**Matching a required minimum direct gap within crystals of four elements**

Among 12 crystals of four elements, a minimum direct gap of 2.110 eV, within 0.090 eV, is sought. Each candidate is calculated in turn with optB88-vdW in SIESTA. The volume per atom of each candidate, known from earlier calculations, is listed below.

```
candidate	volume per atom (Å³)
SrZr2PbO6 (P4/mmm)	14.6
Sr2TiSnO6 (I4/m)	13.0
SrZrAl2O6 (R32)	10.5
Ga3InAsP3 (Cm)	23.3
K4Li2AsP (Amm2)	29.2
Mg2Zn2SeS3 (Amm2)	22.9
ZnAl4CdO8 (F-43m)	10.4
ScBiTeSe2 (R3m)	28.5
Mg2ZnCdO4 (P4/mmm)	11.0
Bi2Te2ICl (P3m1)	36.5
Ba3Ti2SnO9 (P4/mmm)	13.6
K2TaNbO6 (P4/mmm)	12.9
```

Within crystals of four elements, earlier results show volume per atom and minimum direct gap mostly moving in opposite directions, a larger volume per atom with a smaller minimum direct gap. This guides the search.

1. The search starts with K4Li2AsP, which gives 1.041 eV.
2. The value lies below the target, so Mg2Zn2SeS3 is chosen for its smaller volume per atom, 22.9 Å³. It yields 2.158 eV.

The result is within the tolerance. This crystal is the one sought, found after two runs.